For ZrTiTa2Si4 (Pmmm), the pressure required to bring the lattice parameter c to 7.5074 Å, within 0.0020 Å, was established by a series of PBEsol calculations with Quantum ESPRESSO 7.5. Runs can be performed only at the settings 0, 1.5, 3, 4.5 and 6 GPa, and no intermediate values are accessible.

At 0 GPa, a value of 7.5323 Å was obtained.

The value obtained so far was too high. Since pressure usually shortens the lattice parameters, the search moved to 3 GPa, which gave 7.5078 Å.

The target of 7.5074 Å is thus met within the tolerance, and the search was concluded after two runs.